The question for ZnCdO2 (P3m1) is at which biaxial strain in the (0001) plane its density reaches 5.921 g/cm³, within 0.005 g/cm³. We are answering it with PBE calculations in VASP. We can carry out the calculations at 0, +0.5, +1 and +1.5 %, and at no other settings.

At +1.5 %, the starting point, the result is 5.860 g/cm³. So far the result is too low. Since stretching a crystal usually lowers its density, we moved to +0.5 % next, and that gave 5.920 g/cm³. This is close enough to the target of 5.921 g/cm³, and we stop after two runs.